**A survey of crystals of two elements for a target minimum direct gap**

Among 8 crystals of two elements, we seek one whose minimum direct gap is 4.175 eV within 0.100 eV, calculating candidates one by one with optB88-vdW in Quantum ESPRESSO 7.5. All structures had been relaxed beforehand at the PBE level.

Each candidate's mean atomic mass is known from the outset and appears in the table that follows.

| candidate | mean atomic mass (u) |
|---|---|
| In2O3 (Ia-3) | 55.53 |
| In2O3 (R-3c) | 55.53 |
| ZrO2 (P2_1/c) | 41.07 |
| WO3 (P2_1/c) | 57.96 |
| HfO2 (P2_1/c) | 70.16 |
| HfO2 (fluorite) | 70.16 |
| La2O3 (Ia-3) | 65.16 |
| ZnO (wurtzite) | 40.69 |

For crystals of two elements, previous results indicate that the minimum direct gap tends to be larger when the mean atomic mass is higher. This tendency informs which candidate is tried. First in line is In2O3 (Ia-3), with a calculated minimum direct gap of 0.893 eV. The next candidate, HfO2 (P2_1/c), has a higher mean atomic mass, namely 70.16 u, since the last result was too low. Its value is 4.154 eV. This is the crystal that was looked for, and no further candidates need be examined.